At which pressure does the lattice parameter a of LiCl (rock salt) reach 4.915 Å, within 0.010 Å? Calculations with PET-MAD-S 1.6+D3(BJ) in UPET 0.3.1 answer this. Runs are possible only at the following settings: 0, 2, 4 and 6 GPa.

A first run at 0 GPa yields 5.070 Å. The current value is too high. It is known that pressure usually shortens the lattice parameters. The next setting is therefore 2 GPa, giving 4.985 Å.

A linear estimate through the last two results gives about 3.6 GPa. Nearest available is 4 GPa: 4.915 Å. That meets the target: 4 GPa, with 4.915 Å.